Take GaAg2BS4 (I-4). We change its share of S replaced by Se until the density is 5.42 g/cm³, within 0.05 g/cm³. The calculations are r2SCAN, done in the unnamed plane-wave code. There are runs at 0, 25, 50, 75 and 100 %. Those are the only settings we can use.

The search begins at 25 %, which gives 5.03 g/cm³. This falls short. One run cannot show the direction, so we check 50 %. It gives 5.31 g/cm³. The trend is right. We just need more of it, so we run at 100 %. That gives 5.79 g/cm³. We have bracketed it. The target falls between 50 % and 100 %. The next run is at 75 %, giving 5.58 g/cm³. So no available setting meets the target of 5.42 g/cm³. The neighbours 50 % and 75 % bracket it. Both results miss the tolerance. The nearer one is 50 %, giving 5.31 g/cm³. A linear estimate puts the target at about 60 %.

Here are all the runs from above, in the order they were made.

| share replaced (%) | density (g/cm³) |
|---|---|
| 25 | 5.03 |
| 50 | 5.31 |
| 100 | 5.79 |
| 75 | 5.58 |